Dependence of the mean nearest-neighbour distance of NaLiS2 (P6_3/mmc) on biaxial strain in the (0001) plane

Target: mean nearest-neighbour distance of NaLiS2 (P6_3/mmc) equal to 2.481 Å (tolerance 0.003 Å). Varied: biaxial strain in the (0001) plane. Method: WC, SIESTA 5.4.2. Calculations are available only at -3, -1.5, 0, +1.5 and +3 %.

The first run, at 0 %, gives 2.452 Å. Value so far: too low. Physically, stretching a crystal usually moves its atoms apart. The search therefore moves to +1.5 %, with the result 2.467 Å. A straight line through the last two runs reaches the target at about +2.9 %. The nearest available setting is +3 %, which gives 2.482 Å. That lies within the tolerance, so no further runs are made.